Screening crystals that contain tellurium by minimum direct gap

A minimum direct gap of 1.836 eV, within 0.070 eV, is wanted from one of 16 crystals that contain tellurium. Calculations with LDA in GPAW 26.7.0 test the candidates one after another. PBE was used for the relaxation that preceded these calculations.

The mean atomic mass is already known for each candidate.

```
candidate    structure  mean atomic mass (u)
Ga2HgTe4           I-4                   121
ScBiTeO2          I4mm                    83
Pb5TeS4           C2/m                   129
LiInTeSe    I2_12_12_1                    82
Ge2TeS              Pm                    76
MgCdTe2            R3m                    98
Sn3Pb4Te7         C2/m                   148
BiSbTe3             Cc                   143
KLaMgTeO6        F-43m                    43
GeSnTeSe           R3m                    99
Pb6Te3Se2S          C2                   151
Mg3Te2S          I-4m2                    60
Zn3TeSeS            Cm                    72
NaTeH6O6F           R3                    18
Te5Se               C2                   119
MgPbTeSe          P3m1                   110
```

Among crystals that contain tellurium, those with a higher mean atomic mass mostly have a smaller minimum direct gap, according to earlier results. The search follows this. The first candidate is Pb6Te3Se2S. Its minimum direct gap comes out as 0.443 eV. Since the value is too low, the next candidate has a lower mean atomic mass. That is ScBiTeO2, with 83 u. Its result is 1.412 eV. A straight line through the last two results puts the target at a mean atomic mass of about 53 u. The closest remaining candidate is Mg3Te2S, at 60 u. It gives 1.843 eV. The target was 1.836 eV, and this crystal meets it. We stop after three runs.